## Tuning the lattice parameter c of GeC (wurtzite) through the pressure

For GeC (wurtzite), where does the lattice parameter c hit 5.270 Å, to within 0.002 Å, as we vary the pressure? We find out with TPSS in VASP. Keep in mind, though, that runs are possible at 0, 1.5, 3 and 4.5 GPa and nowhere in between.

We start at 0 GPa, which gives 5.297 Å. What we have so far is too high. Physics helps here: pressure usually shortens the lattice parameters. Following that, the next setting is 3 GPa, and it gives 5.270 Å. That is within the tolerance of the target, so the search stops here.